Among 8 films with (110) faces that contain carbon, I look for one with an electron affinity of 3.262 eV, allowing 0.070 eV either way. Each candidate is calculated separately with PBE in VASP. For each candidate, the band gap is known from earlier calculations and is given here.

\begin{tabular}{lrrr}
\hline
candidate & crystal structure & film & band gap (eV) \\
\hline
HfC(110) & zinc blende & 7.1 Å & 0.3 \\
NaC(110) & I4\_1/acd & 4.8 Å & 3.7 \\
SiSnC2(110) & I-42d & 10.1 Å & 0.5 \\
LaB5C(110) & P4mm & 5.9 Å & 0.3 \\
Si3GeC2(110) & C222\_1 & 13.7 Å & 0.6 \\
MgCO3(110) & Pnma & 9.4 Å & 3.8 \\
TiC(110) & zinc blende & 6.7 Å & 0.3 \\
SiC(110) & zinc blende & 10.8 Å, H-capped & 1.8 \\
\hline
\end{tabular}

Among films with (110) faces that contain carbon, a larger band gap mostly goes with a smaller electron affinity, as earlier results show. This tells me which candidate to try.

1. For NaC(110), the first crystal I calculate, the result is 0.947 eV.
2. To bring the value up, I go to a crystal with a smaller band gap: Si3GeC2(110) (0.6 eV). It gives 4.080 eV.
3. A linear estimate based on the last two results points to a band gap of about 1.4 eV. With 1.8 eV, SiC(110) is the closest candidate left. It gives 3.260 eV.

This candidate is the one I wanted, found after three runs.